## Selecting a crystal by density among crystals that contain tantalum

PBEsol calculations in Quantum ESPRESSO are run one candidate at a time to find which of 14 crystals that contain tantalum has a density of 14.1 g/cm³, within 0.3 g/cm³. Below, the known mean atomic mass is given for each candidate.

```
candidate            structure  mean atomic mass (u)
TaAgO3        cubic perovskite                  67.4
Ta2Ni3Ru2Si8               R3m                  64.3
TaWSi2Ge2                 C2/m                  94.4
Ta3W2MoN6                   P3                  90.9
TaV2B6                    R-3m                  38.6
Hf2Ta3C5                  R-3m                  96.0
Ti2TaVSe8                 Cmm2                  79.9
TaNbB2O8                  Pmma                  35.3
Ti6TaWC8                  P2/m                  46.8
HfTa3Si4                  Pmmn                 104.2
Ta2NbCN2                  P3m1                  82.5
Ta3Cd2                  P4/mbm                 153.5
TaPdSi                    Pnma                 105.2
Ta2Nb                    P-3m1                 151.6
```

Guiding the choice here is a trend from earlier results for crystals that contain tantalum, in which a higher mean atomic mass mostly comes with a higher density.

The first candidate is TaWSi2Ge2, with a density of 10.7 g/cm³.

Since the result is too low, Ta2Nb is chosen for its higher mean atomic mass (151.6 u). It gives 14.3 g/cm³.

The target of 14.1 g/cm³ is met by Ta2Nb, with 14.3 g/cm³, after two runs.